The question here is which pressure sets the volume per atom of HfPtTe2Se2 (P2/m) to 25.7 Å³, within 0.1 Å³, and we answer it with r2SCAN+D3(BJ) calculations in VASP 6.6.1. Calculations are possible at 0, 1, 2 and 4 GPa and at no intermediate or further settings.

The first run, at 0 GPa, gives 26.7 Å³. The current result is too high. It is known that pressure lowers the volume per atom. The search accordingly steps to 2 GPa, where the value becomes 25.0 Å³.

A linear estimate from the last two runs places the target near 1.2 GPa. We run at 1 GPa, the closest setting available, and obtain 25.7 Å³. The result of 25.7 Å³ at 1 GPa satisfies the target, and we end the search after three runs.